# Data for InAlN2 (P3m1): mean nearest-neighbour distance against strain along [0001] under uniaxial stress

For InAlN2 (P3m1), the strain along [0001] under uniaxial stress is to be found at which the mean nearest-neighbour distance equals 1.9522 Å to within 0.0007 Å. The question is answered by calculations with r2SCAN, using VASP. No settings other than -1.5, -0.75, 0, +0.75 and +1.5 % were considered in the calculations.

First, a run at 0 % is performed, giving 1.9508 Å. The next run used +1.5 %, which gave 1.9583 Å. This setting was chosen on the side indicated by physics, since stretching a crystal usually moves its atoms apart and the preceding value was too low. The target lies between the results at 0 % and +1.5 %, so +0.75 %, which lies between them, is taken next. It gives 1.9545 Å. Between the neighbouring settings 0 % and +0.75 % the result passes through the target 1.9522 Å, but neither setting gives a value within the tolerance. A straight line through the two results meets the target at about +0.28 %. The closer setting is 0 %, with 1.9508 Å.

The runs are summarized in the following table in the order in which they were made.

| strain (%) | mean nearest-neighbour distance (Å) |
|---|---|
| 0 | 1.9508 |
| 1.5 | 1.9583 |
| 0.75 | 1.9545 |